At what biaxial strain in the (11-20) plane does TiSiC2 (P3m1) reach a volume per atom of 11.52 Å³, within 0.02 Å³? Calculations with PBEsol in CP2K 2026.2 can answer that, as follows. Only the following settings can be run: -0.8, 0, +0.8 and +1.6 %.

The first run, at 0 %, gives 11.59 Å³.

So far the result is too high, and because stretching a crystal usually gives it more volume, the search moves to −0.8 %. That run gives 11.47 Å³.

No setting hits the target. The target of 11.52 Å³ lies between the results for −0.8 % and 0 %, which are neighbouring settings, but neither result is within tolerance. The closest is −0.8 %, with 11.47 Å³. A straight line between the two results reaches the target at about −0.47 %.